The aim is to find the strain along [0001] under uniaxial stress that gives Al5BN6 (R3) a volume per atom of 9.546 Å³, to within 0.010 Å³. Runs with PBEsol in VASP settle the question. Runs are available only at the following settings: -1.2, 0, +1.2 and +2.4 %.

Starting at +2.4 %, the calculation gives 9.748 Å³. The value so far is too high. Since stretching a crystal usually gives it more volume, the next setting to try is 0 %, and it gives 9.606 Å³.

A straight line through the last two runs reaches the target at about −1.0 %. The nearest available setting is −1.2 %, which gives 9.540 Å³. At −1.2 % the value is 9.540 Å³, which meets the target of 9.546 Å³. This took three runs in all.